The maximum zone-centre phonon frequency without LO shift of crystals of space group P3m1: finding a match to a target

With PET-OMat-S in UPET 0.3.1, the maximum zone-centre phonon frequency without LO shift of 9 crystals of space group P3m1 is calculated in turn to find one within 20.00 cm⁻¹ of 253.03 cm⁻¹. The volume per atom of the candidates, taken from earlier calculations, is listed below.

| candidate | volume per atom (Å³) |
|---|---|
| CdHgSnSe3 | 33.04 |
| FePd | 13.90 |
| CdGeSbN | 22.91 |
| Zn3CdO4 | 13.46 |
| Si3Sn | 23.93 |
| Cd3Hg3TeS5 | 28.11 |
| ZrVSnC | 19.50 |
| NbGaGeC | 16.51 |
| ZrSi3Ge4 | 23.59 |

In earlier results for crystals of space group P3m1, volume per atom and maximum zone-centre phonon frequency without LO shift mostly move in opposite directions, a larger volume per atom coming with lower values of maximum zone-centre phonon frequency without LO shift. The next candidate is chosen accordingly.

The search starts with ZrSi3Ge4: 454.60 cm⁻¹. The value is too high, so Cd3Hg3TeS5 is tried next for its larger volume per atom of 28.11 Å³. It gives 270.87 cm⁻¹. This is the crystal that was looked for, and the search ends.